### Share of Ni replaced by Pt as a control on the mean nearest-neighbour distance of CoNi3 (Cu3Au type)

Which share of Ni replaced by Pt gives CoNi3 (Cu3Au type) a mean nearest-neighbour distance of 2.514 Å, within 0.007 Å, is the question here, and calculations with EAM in LAMMPS settle it. We restrict the runs to 0, 16.7, 66.7, 83.3 and 100 %, and no intermediate settings are computed.

Starting at 100 %, we find 2.702 Å. With the first run at the edge of the range and its value too high, every remaining candidate lies on one side. The search turns to 66.7 % and obtains 2.603 Å. The two most recent runs define a straight line that meets the target at about 37 %. The run at 16.7 %, the nearest available setting, gives 2.511 Å. This meets the target of 2.514 Å within the tolerance, so no further runs are needed.

The runs discussed above appear in order in the following table.

| share replaced (%) | mean nearest-neighbour distance (Å) |
|---|---|
| 100 | 2.702 |
| 66.7 | 2.603 |
| 16.7 | 2.511 |